We look for the biaxial strain in the (001) plane that brings the in-plane stress of WSi2 (I4/mmm) to -2.7 GPa (tolerance 0.5 GPa), calculating with PBEsol in VASP. Only the settings -1, -0.5, +0.5 and +1 % are available for runs.

At +1 %, the calculation gives 5.1 GPa. The current result is too high, and more stretching needs more tensile stress. The search therefore moves to +0.5 % and obtains 2.6 GPa. A straight line through the two latest runs hits the target near -0.56 %, so the next run is at -0.5 %. It gives -2.8 GPa. That is close enough to the target of -2.7 GPa, and no further runs are needed.